### Finding a crystal with the wanted volume per atom among crystals of space group I4/mcm

I was looking for one among 10 crystals of space group I4/mcm with a volume per atom of 15.5 Å³, to within 0.4 Å³. Each candidate was calculated in turn in VASP using PBE.

Each candidate's mean atomic mass was known in advance and is given here.

<table>
<tr><th>candidate</th><th>mean atomic mass (u)</th></tr>
<tr><td>SrMnO3</td><td>38.1</td></tr>
<tr><td>BaSm2FeS5</td><td>72.7</td></tr>
<tr><td>CrSb2</td><td>98.5</td></tr>
<tr><td>MgHg2N2</td><td>90.7</td></tr>
<tr><td>NiIrGe4</td><td>90.2</td></tr>
<tr><td>MnMo4Si3</td><td>65.4</td></tr>
<tr><td>La5Si3</td><td>97.4</td></tr>
<tr><td>Tb5AlCo2</td><td>117.4</td></tr>
<tr><td>Nb9Ni4Ge</td><td>81.7</td></tr>
<tr><td>Ti5MnBi2</td><td>89.0</td></tr>
</table>

For crystals of space group I4/mcm, a higher mean atomic mass had mostly gone with a larger volume per atom in earlier results. I chose candidates with that in mind.

The search began with Tb5AlCo2, for which I got 23.7 Å³. The result was above the target, so the next candidate needed a lower mean atomic mass. I chose Nb9Ni4Ge (81.7 u), which gave 15.9 Å³. Since that was close enough to 15.5 Å³, this crystal was the one sought.